Problem: at which pressure does the density of InCu3Ag2Sn2 (Pm) reach 8.60 g/cm³, within 0.02 g/cm³? We answer this with calculations using PBE in VASP. The allowed settings are 0, 1.5, 3 and 4.5 GPa, and no others.

The first run is at 0 GPa. It gives 8.44 g/cm³. The value so far is too low. We know that pressure raises the density. This tells us which side to search. The next setting is 1.5 GPa, and it gives 8.60 g/cm³. This lies within the tolerance, so we are done.